Which of the crystals that contain zinc has the desired mean nearest-neighbour distance?

Out of 8 crystals that contain zinc, we look for a crystal whose mean nearest-neighbour distance comes to 2.7860 Å, allowing 0.0100 Å. Its mean nearest-neighbour distance is computed candidate by candidate with optB88-vdW in CP2K 2026.2. Below, the candidates are listed together with their mean atomic mass, which is already known.

```
candidate,mean atomic mass (u)
ZnSnAsP (Cc),72.50
ZnCd3SeS3 (Cm),72.22
Zn2CdSeS2 (I-4m2),64.38
Zn2Cd2TeS3 (R3m),72.42
ZnIn4GeN6 (Cm),56.78
Zn3HgSeS3 (P3m1),71.49
ZnPt3 (Cu3Au type),162.66
TiZn3 (Cu3Au type),61.00
```

Since earlier results for crystals that contain zinc show that a higher mean atomic mass mostly goes with a larger mean nearest-neighbour distance, the mean atomic mass of each candidate serves as a guide in choosing which one to try.

For the first candidate, Zn2CdSeS2, the mean nearest-neighbour distance is found to be 2.4337 Å. Since the value lies below the target, we turn to a crystal with a higher mean atomic mass, namely ZnSnAsP with 72.50 u, and obtain 2.4754 Å. Because the last value is too low, the next candidate should have a higher mean atomic mass. ZnPt3, at 162.66 u, is chosen and yields 2.7866 Å. With that, the search is over, since this crystal matches the target within the tolerance after three runs.